We look for the biaxial strain in the (0001) plane that brings the volume per atom of Pd2Si (P-62m) to 13.55 Å³, within 0.01 Å³, using LDA calculations in VASP 6.6.1. Only the settings -3, -2, -1 and 0 % are available for calculation.

Starting at 0 %, we get 13.64 Å³. The value so far is too high. Since stretching a crystal usually gives it more volume, the next run moves to -1 %, which gives 13.60 Å³. A straight line through the last two runs reaches the target at about -2.2 %. The nearest available setting is -2 %, and it gives 13.55 Å³. At -2 %, the result of 13.55 Å³ lies within the tolerance, and the search ends after three runs.